The task is to find the strain along [001] under uniaxial stress at which ZnCdSeS (Pmm2) has a volume per atom of 24.80 Å³, within 0.01 Å³. I use PBE in VASP 6.6.1 for the calculations. I can only run the calculations at -1.6, -0.8, 0, +0.8 and +1.6 %, so the answer must be picked from these settings.

At 0 %, the first result is 24.72 Å³. The current result is too low. I use the fact that stretching a crystal usually gives it more volume to choose the side, and run +0.8 %. The result is 24.76 Å³. The linear estimate from the last two runs is about +1.60 %. I use +1.6 %, the nearest available setting, which gives 24.80 Å³. The result lies within the tolerance, so I am done after three runs.